Which of 8 films that contain iron has a density of states near the Fermi level of 0.87 states/eV per atom, within 0.03 states/eV per atom? To answer this, the density of states near the Fermi level is calculated for one candidate at a time with LDA in the unnamed plane-wave code.

The following table lists the mean nearest-neighbour distance of each candidate, known from earlier calculations.

```
candidate         crystal structure                    film  mean nearest-neighbour distance (Å)
FeCo2Pt(010)                   C2/m                   6.4 Å                                 2.39
Fe3CoB2(110)                   Fmm2                   7.0 Å                                 2.01
NaFeO2(11-20)                  R-3m                   5.7 Å                                 1.95
FeSi(110)                 CsCl type                   5.8 Å                                 2.32
Li2FeNiO4(100)                I-4m2                   5.9 Å                                 1.88
Fe3CoNiPt(11-20)               P3m1                   7.9 Å                                 2.35
FeCo2Pt3(11-20)                   –  8 Å, Fe at the surface                                 2.51
TiFe2(10-10)               P6_3/mmc                  11.9 Å                                 2.38
```

Earlier results for films that contain iron show that those with a larger mean nearest-neighbour distance mostly have a higher density of states near the Fermi level, and this guides the choice.

As a starting point, FeSi(110) is calculated, giving a density of states near the Fermi level of 1.00 states/eV per atom. This is too high, so a crystal with a smaller mean nearest-neighbour distance comes next: Fe3CoB2(110), whose mean nearest-neighbour distance is 2.01 Å. It gives 0.87 states/eV per atom. With this value inside the tolerance, the search is complete after two runs.